## Screening crystals of four elements for a target formation energy

In this exercise, we search 12 crystals of four elements for one with a formation energy of -1.8292 eV/atom, to within 0.0900 eV/atom. Each candidate is calculated separately with PBE in VASP 6.6.1.

Before starting, here is the mean atomic mass of every candidate:

| candidate | structure | mean atomic mass (u) |
|---|---|---|
| Sc2AlGaO6 | R-3 | 28.3 |
| Li8SiGeO8 | Amm2 | 15.8 |
| SrNi9As2P3 | P6_3/mmc | 57.2 |
| Tb2Cr6AsP4 | I4/mmm | 63.7 |
| ZrTi2Sn2Pb2 | Fmmm | 119.8 |
| Sn5Te2SeS2 | I4mm | 99.2 |
| Ca2SiCO6 | R32 | 21.6 |
| Sm2InCoNi | Pbam | 106.6 |
| KLaMoO4 | I4mm | 48.3 |
| ScTaRu2Si2 | Pmn2_1 | 80.7 |
| BaLa3Sb3S | P-6m2 | 118.9 |
| SiGeSn2O8 | Immm | 38.8 |

Earlier results tell us something useful here: among crystals of four elements, the formation energy is mostly higher when the mean atomic mass is higher. The choice of candidates follows this trend.

1. We start with BaLa3Sb3S. Its formation energy is -1.2377 eV/atom.
2. Since we are above the target, we move to a lower mean atomic mass and try Sn5Te2SeS2, with a mean atomic mass of 99.2 u. This gives -0.3170 eV/atom.
3. Unexpectedly, Sn5Te2SeS2 lands further from the target than before. The mean atomic mass alone does not decide the result. We keep searching. Since we are above the target, we move to a lower mean atomic mass and try SiGeSn2O8, with a mean atomic mass of 38.8 u. This gives -1.7855 eV/atom.

That meets the target of -1.8292 eV/atom within the tolerance, so this is the crystal we wanted.